Matching a target density within crystals that contain carbon

I look for a density of 13.384 g/cm³, within 0.300 g/cm³, among 13 crystals that contain carbon. Each candidate is calculated separately with revPBE in SIESTA 5.4.2.

I already have the mean atomic mass for each candidate. It is listed here:

\begin{tabular}{lrr}
\hline
candidate & structure & mean atomic mass (u) \\
\hline
SnCO4 & I-4 & 32.5 \\
TiVCN & R3m & 31.2 \\
SiC & zinc blende & 20.0 \\
Ta3WMoC5 & Imm2 & 88.3 \\
SrYCo4C4 & F222 & 46.0 \\
VMoC2 & P-3m1 & 42.7 \\
ZrSiC2 & P6\_3mc & 35.8 \\
Ta2NbVC2 & P3m1 & 88.3 \\
TaRuC2 & P-6 & 76.5 \\
Zr3AlC2 & P6\_3/mmc & 54.1 \\
Nb6CN5 & P2/m & 53.3 \\
Nb2CN & P4/mmm & 53.0 \\
NbC & rock salt & 52.5 \\
\hline
\end{tabular}

Earlier results for crystals that contain carbon show that those with a higher mean atomic mass mostly have a higher density. I use this to choose candidates.

I start with VMoC2. Its density comes out at 7.034 g/cm³. That is below the target. Next is Ta3WMoC5, with a higher mean atomic mass of 88.3 u. Result: 13.306 g/cm³. This is the crystal I was looking for.